For MgO (P4_2/mnm), the strain along [001] under uniaxial stress is varied until the mean nearest-neighbour distance is within 0.001 Å of 1.969 Å. The runs use PBE in GPAW. Only the following settings can be computed: -2, -1, 0, +1 and +2 %.

The search begins at 0 %, which gives 1.972 Å.

So far the result is too high. It is known that stretching a crystal usually moves its atoms apart. This points to -2 % as the next setting, and it gives 1.964 Å.

The last two runs define a straight line that meets the target at about -0.7 %. Running at the nearest available setting, -1 %, gives 1.968 Å.

This run is within the tolerance. No further settings are tried.